Question: at which biaxial strain in the (0001) plane does the volume per atom of Ge (P6_3/mmc) reach 22.247 Å³, within 0.070 Å³? Calculations with LDA in CP2K answer it. We can run at 0, +1.2, +2.4 and +3.6 % only.

First run at +3.6 %: 23.223 Å³. The value so far is too high. Since stretching a crystal usually gives it more volume, the next run uses +1.2 %, which gives 22.273 Å³. This meets the target of 22.247 Å³ within tolerance, and no further runs are needed.